**Searching among crystals that contain aluminium for a prescribed mean nearest-neighbour distance**

To identify which of 8 crystals that contain aluminium reaches a mean nearest-neighbour distance of 2.0342 Å within 0.0300 Å, the mean nearest-neighbour distance is calculated candidate by candidate with MACE-MPA-0 as implemented in MACE. Known values of the mean atomic mass for the candidates are collected in the following table.

```
candidate,mean atomic mass (u)
TiAlBi2O6 (R3),59
LuYAl2O6 (P4/mmm),41
HfTaAl4C5 (R3m),48
Na3LiAl4O8 (C2),19
AlInAsP (P3m1),62
Al8Cu2AgPt (C222),54
HfAl (Imma),103
ScAl2GaO6 (R3),26
```

Among crystals that contain aluminium, a higher mean atomic mass has been found in earlier results to go mostly with a larger mean nearest-neighbour distance, and the selection was guided accordingly.

A value of 2.8568 Å is found for the first candidate, HfAl. The result lies above the target. Accordingly, HfTaAl4C5, whose mean atomic mass of 48 u is lower, is calculated next and gives 2.0576 Å. This crystal is therefore the one that was sought, and the search was concluded after two runs.